Exercise: adjusting the thickness of a film with (10-10) faces to set the density of states near the Fermi level of ZrRuAs (P-62m)

The task is to find the thickness of a film with (10-10) faces at which ZrRuAs (P-62m) has a density of states near the Fermi level of 0.662 states/eV per atom, within 0.005 states/eV per atom. The calculations are carried out with PBEsol in GPAW 26.7.0. The runs are restricted to 5.7, 11.3, 17 and 22.7 Å, and no other settings can be used.

At 11.3 Å, the first calculation gives 0.731 states/eV per atom.
The value is too high. A second run, at 5.7 Å, is needed to see which direction helps, and it gives 0.756 states/eV per atom.
That moved the value away from the target. We therefore try the other side, at 17 Å, and obtain 0.683 states/eV per atom.
The direction was right but the step too short, so we continue to 22.7 Å, which gives 0.662 states/eV per atom.
This is within the tolerance, so the search stops here.